### How to pick, from crystals that contain germanium, a crystal with a chosen band gap

Our question: among 10 crystals that contain germanium, which one has a band gap of 3.6 eV, to within 0.1 eV? Each candidate is calculated separately with AM05 in VASP.

The table below lists the mean nearest-neighbour distance of each candidate, taken from earlier calculations.

| candidate | structure | mean nearest-neighbour distance (Å) |
|---|---|---|
| Ge4Se3S | Pm-3m | 2.76 |
| Ga2GeS | I-42d | 2.42 |
| Pd2Ge | P6_3/mmc | 2.57 |
| Ge3TeSeS | P3m1 | 2.68 |
| VPt4Ge | P-6m2 | 2.54 |
| GeO2 | P4_12_12 | 1.75 |
| Ti2Mo2Si5Ge3 | Amm2 | 2.62 |
| Ge3Sn | P-4m2 | 2.54 |
| TiGe2SnO6 | P4/mmm | 2.09 |
| Si5Ge | Pmma | 2.36 |

For crystals that contain germanium, earlier results suggest that a larger mean nearest-neighbour distance usually goes with a smaller band gap. This helps us decide which candidate to try. To begin, we take VPt4Ge, which gives 0.0 eV. Too low. The next candidate should have a smaller mean nearest-neighbour distance, so we take GeO2, at 1.75 Å, and get 3.5 eV. This is within the tolerance of the target, so this crystal is the one we were looking for.